Using PBEsol in VASP 6.6.1, we search for the pressure at which Sn6O (P-31m) has a mean nearest-neighbour distance of 2.405 Å, to within 0.003 Å. Calculations are available only at 0, 2, 4 and 8 GPa.

Starting at 0 GPa, we obtain 2.461 Å. It is known that pressure usually brings the atoms closer together. As the result was too high, the search moved to 4 GPa and obtained 2.430 Å. A straight line through the two most recent points meets the target near 7.2 GPa. The run at 8 GPa, the nearest possible setting, yields 2.405 Å. The target of 2.405 Å is thus met within the tolerance, and the search stops here.